Finding the share of Lu replaced by In at which LuAlO3 (R3c) has the desired lattice parameter c

The aim is to find the share of Lu replaced by In at which the lattice parameter c of LuAlO3 (R3c) comes to 12.883 Å, within 0.030 Å. Calculations with r2SCAN in VASP 6.6.1 are used for this. Runs may be made at 0, 25, 50, 75 and 100 %. No other settings are possible.

Starting at 75 %, the result is 13.195 Å. The result exceeds the target. To find which way to go, a further run is made at 50 %, which gives 13.073 Å. By a linear estimate from the last two runs, the target lies near 11 %. The closest available setting, 0 %, gives 12.681 Å. A straight line through the last two runs reaches the target at about 26 %. The nearest setting available is 25 %, which gives 12.869 Å. Since this is within the tolerance, the search is closed, having taken four runs in total.